The aim here is to find the share of Si replaced by Sn at which the volume per atom of Si3Ge3N8 (Pm) reaches 13.94 Å³, to within 0.20 Å³. This was done with calculations using PBEsol+D3 in SIESTA. Because the available runs cover just 0, 33.3, 66.7 and 100 %, the question can only be answered to the resolution of these settings.

I started at 33.3 %, which gives 12.24 Å³. This is too low. One result is not enough to tell which way to move, so a second run was done at 66.7 %, and it gives 13.39 Å³. The value moved towards the target without reaching it, so 100 % was tried next and gives 14.38 Å³. The search found no setting within the tolerance. The results for 66.7 % and 100 %, which are neighbours, lie on either side of the target of 13.94 Å³. Of these, 100 % is closer, with 14.38 Å³. By linear interpolation, the target would be reached at about 85 %.